We're looking through 13 crystals of space group P-43m for a maximum zone-centre phonon frequency without LO shift of 219.57 cm⁻¹, with a tolerance of 20.00 cm⁻¹. The maximum zone-centre phonon frequency without LO shift of each candidate is calculated with PBEsol in Quantum ESPRESSO as we go. So we start from what earlier calculations give for the volume per atom of each candidate:

```json
[
  {"candidate": "NbAu3Se4", "volume per atom (Å³)": 26.86},
  {"candidate": "Ga4SbAs3", "volume per atom (Å³)": 24.11},
  {"candidate": "In4Sb3P", "volume per atom (Å³)": 32.04},
  {"candidate": "Mg3HgSe4", "volume per atom (Å³)": 26.78},
  {"candidate": "Ga3InSb4", "volume per atom (Å³)": 29.94},
  {"candidate": "Cu4SO", "volume per atom (Å³)": 15.49},
  {"candidate": "Ag4SO", "volume per atom (Å³)": 20.78},
  {"candidate": "AlCuF4", "volume per atom (Å³)": 13.59},
  {"candidate": "InB3Sb4", "volume per atom (Å³)": 21.60},
  {"candidate": "NbCu3Se4", "volume per atom (Å³)": 21.58},
  {"candidate": "Al3BN4", "volume per atom (Å³)": 9.23},
  {"candidate": "VCu3Te4", "volume per atom (Å³)": 24.50},
  {"candidate": "Hf3SnO8", "volume per atom (Å³)": 10.97}
]
```

Because earlier results for crystals of space group P-43m show a larger volume per atom mostly paired with a lower maximum zone-centre phonon frequency without LO shift, the volume per atom guides which candidate to try.

Our first calculation is for VCu3Te4, which comes to 287.80 cm⁻¹. The value is too high. A crystal with a larger volume per atom is taken next, Mg3HgSe4 (26.78 Å³), and gives 293.45 cm⁻¹. Here the rule of thumb fails, since Mg3HgSe4 ends up further from the target, so something besides the volume per atom plays a part. To bring the value down toward the target, we try Ga3InSb4, with a larger volume per atom of 29.94 Å³. The result is 206.78 cm⁻¹. The crystal Ga3InSb4 meets the target with 206.78 cm⁻¹, after three runs.